### Screening crystals that contain indium by Debye temperature

Among 12 crystals that contain indium, which has a Debye temperature of 463.83 K? We accept a deviation of 10.00 K. The Debye temperature comes from PET-OMat-S+D3(BJ) calculations in UPET 0.3.1, one candidate at a time. The table gives the known mean atomic mass of each candidate.

| candidate | structure | mean atomic mass (u) |
|---|---|---|
| AlGaIn2Sb4 | P-4m2 | 101.67 |
| YGa2InN4 | I-4 | 49.90 |
| ScGaInN3 | P3m1 | 45.25 |
| Al5InP6 | C222 | 36.30 |
| InAlSb2 | P-4m2 | 96.33 |
| In2AsP | Pmn2_1 | 83.88 |
| AlGaInN3 | Cm | 42.26 |
| ScGaInN3 | P2_1 | 45.25 |
| In5AsP4 | I-4 | 77.29 |
| AlGa2In2P5 | C222 | 55.09 |
| In2AgAsTe2 | I-4m2 | 111.27 |
| GaIn5As6 | Cm | 91.11 |

Among crystals that contain indium, those with a higher mean atomic mass mostly have a lower Debye temperature, according to earlier results. The search follows this. AlGaIn2Sb4 is tried first. Its Debye temperature is 210.00 K. The value is too low. Next comes YGa2InN4, whose mean atomic mass is lower, at 49.90 u. It gives 405.00 K. This lies below the target. We move to a lower mean atomic mass and pick Al5InP6 (36.30 u). It gives 470.60 K. This crystal fits. No further candidate is needed.